At what pressure does the density of CdSe (zinc blende) come to 5.79 g/cm³, within 0.02 g/cm³? Calculations with PBEsol in Quantum ESPRESSO 7.5 will settle this. We should keep in mind that runs can only be made at the following settings: 0, 1.5, 3 and 4.5 GPa.

The first run, at 0 GPa, gives 5.63 g/cm³. The value so far is too low. Since pressure raises the density, the next setting should lie on the side this indicates, and so we take 1.5 GPa, which gives 5.78 g/cm³. That lies within the tolerance of the target, so the search ends here.